This search looks for the biaxial strain in the (0001) plane that brings the minimum direct gap of SiGe (P-6m2) to 0.81 eV, within 0.03 eV, using r2SCAN in GPAW. Possible settings: 0, +1.2, +2.4 and +3.6 % only.

At +1.2 % the result is 0.59 eV.

This falls short, and the right direction is not yet known. A second run at +2.4 % gives 0.40 eV.

A straight line through the last two runs reaches the target at about -0.2 %. The nearest available setting is 0 %, which gives 0.79 eV.

The search ends with this run, as the result lies within the tolerance.